Search over the strain along [100] under uniaxial stress for a desired uniaxial stress of Sr2MgMoO6 (I4/m)

For Sr2MgMoO6 (I4/m), the aim is a uniaxial stress of -2.18 GPa within 0.50 GPa. The strain along [100] under uniaxial stress is varied, and each setting is calculated with PBEsol in the unnamed plane-wave code. Only the settings -2.4, -1.2, +1.2 and +2.4 % were available for the runs.

We begin at +2.4 %, which yields 4.54 GPa. Because more stretching needs more tensile stress, a result that is too high tells us which side of the range to try next. We therefore choose +1.2 % and obtain 2.33 GPa. A straight line through the last two runs reaches the target at about -1.2 %. The nearest available setting is -1.2 %, which gives -2.45 GPa. The result is close enough to the target of -2.18 GPa, and the search stops after three runs.